Among 10 crystals that contain silicon, the aim is to find one with a maximum lasting d-shell moment of 1.72 μB, within 0.09 μB, calculating one candidate at a time with PBEsol+DMFT in w2dynamics 1.1.5 on the bands of Quantum ESPRESSO 7.5. Before these calculations, all structures were relaxed with PBEsol. DMFT describes the paramagnet at 600 K. The table below lists the maximum instantaneous d-shell moment of each candidate, taken from earlier calculations.

| candidate | structure | max. instantaneous moment of a d shell (μB) |
|---|---|---|
| Mn3Fe6Si2Ge | Immm | 3.1 |
| Fe2Si | P-3m1 | 2.6 |
| FeSi2 | P4/mmm | 1.6 |
| Fe6SiGe2 | P-62m | 2.2 |
| Fe6Si | R-3m | 2.4 |
| FeSiPb | Ima2 | 2.0 |
| Fe6SiGeB | P-6 | 2.1 |
| Mn4Si3Ge | R3 | 2.0 |
| TiVSi4 | F222 | 1.8 |
| TaPdSi | Pnma | 0.8 |

For crystals that contain silicon, earlier results indicate that a larger maximum instantaneous d-shell moment usually comes with a larger maximum lasting d-shell moment. The search uses this as a guide.

The first candidate is FeSiPb, with a maximum lasting d-shell moment of 1.04 μB. The result is too low, so the next candidate should have a larger maximum instantaneous d-shell moment: Fe6Si, at 2.4 μB, which gives 2.05 μB. The last two results, joined by a straight line, point to a maximum instantaneous d-shell moment of about 2.3 μB. With 2.2 μB, Fe6SiGe2 comes closest of the remaining candidates. Its result is 1.70 μB. Since the result is close enough to the target of 1.72 μB, this is the crystal sought, found after three runs.